Among 15 crystals of three elements, one with a minimum direct gap of 1.915 eV to within 0.200 eV was sought. Candidates were calculated one at a time with r2SCAN in VASP. For reference, the table below lists the mean nearest-neighbour distance of all candidates, taken from earlier calculations.

```
candidate	mean nearest-neighbour distance (Å)
YSc2N3 (C2/m)	2.2750
Ti2GeO6 (C222)	1.7781
Al3InP4 (P-4m2)	2.3953
CsZn4P3 (P4/mmm)	2.5808
LaYO3 (C2/m)	2.3012
HfPtGe (half-Heusler)	2.6537
Pb5Te4Se (I4/mmm)	3.1871
ScGaO3 (R32)	1.9998
SiSn3O8 (R-3)	1.9020
Al2GaN3 (I4/mmm)	2.0199
LiHS (Pcca)	1.7183
MgHgS2 (R-3m)	2.3920
IrGeP (Pmn2_1)	2.3595
Ga3AsP2 (I-4m2)	2.3820
TiZnN2 (P3m1)	1.9838
```

Since, for crystals of three elements, a larger mean nearest-neighbour distance has mostly been found together with a smaller minimum direct gap, this trend served as a guide for the choice.

1. The first candidate is Ti2GeO6, with a calculated minimum direct gap of 4.174 eV.
2. As the value is above the target, Ga3AsP2 is chosen next for its larger mean nearest-neighbour distance of 2.3820 Å, and it gives 1.749 eV.

Because this result lies within the tolerance, this crystal is the one sought, identified after two runs.